Among 13 crystals of space group P-4m2 that contain fluorine, I looked for one with a formation energy of -2.154 eV/atom within 0.080 eV/atom, calculating the formation energy with PBE in Quantum ESPRESSO 7.5 for one candidate at a time. Earlier calculations provide the volume per atom for each of the candidates. These values are collected in the table below.

```
candidate,volume per atom (Å³)
Ba2Hf2N3F3,15.917
Zr2HF,14.621
Ba2Ti2N3F3,14.208
Al3Cu3N2F6,10.856
Cu2NF,12.083
Ba2Zr2N3F3,16.165
LuTaN2F2,12.059
LuNbN2F2,12.111
LuSbN2F2,12.886
Cr2HF,10.717
LuVN2F2,11.653
Ti2HF,11.500
V2HF,10.443
```

Among crystals of space group P-4m2 that contain fluorine, a larger volume per atom has in earlier calculations mostly gone together with a lower formation energy, and I relied on this to choose the next candidate.

1. The first candidate was LuSbN2F2, for which I obtained a formation energy of -1.582 eV/atom.
2. The result lies above the target, which calls for a larger volume per atom. I took Ba2Ti2N3F3, at 14.208 Å³, and its calculation gave -2.184 eV/atom.

With this result inside the tolerance, I identified this crystal as the one sought.